Crystals that contain arsenic: search for a crystal with the required shear modulus

This record covers a search among 11 crystals that contain arsenic for a shear modulus of 12.5 GPa within 1.0 GPa. The shear modulus of each candidate was calculated individually, using PET-OMat-S in UPET.

The table below records the volume per atom of each candidate, as obtained in earlier calculations.

```
candidate           volume per atom (Å³)
Ga2AsN (P-4m2)                     17.13
Al2Ga2Sb3As (R3m)                  28.40
Sr3As2 (Fdd2)                      37.54
CaBe2AsP (C2/m)                    16.97
Al4SbAs3 (P-43m)                   25.15
Ca3Ag3As2P (P-62c)                 21.31
In5AsP3N (Cm)                      24.57
Al2Ga2AsP3 (Pmm2)                  21.53
ScAlAs2 (P4/mmm)                   20.10
NiSnAs2 (R3m)                      23.40
Al8Sb3As5 (Cm)                     25.95
```

The choice was guided by earlier results for crystals that contain arsenic, among which a larger volume per atom mostly went with a lower shear modulus.

The search started with ScAlAs2, which gave 42.6 GPa. To bring the value down, a larger volume per atom was needed. Sr3As2, at 37.54 Å³, was calculated and returned 12.2 GPa. The result met the target of 12.5 GPa within the tolerance, so this was the crystal being sought.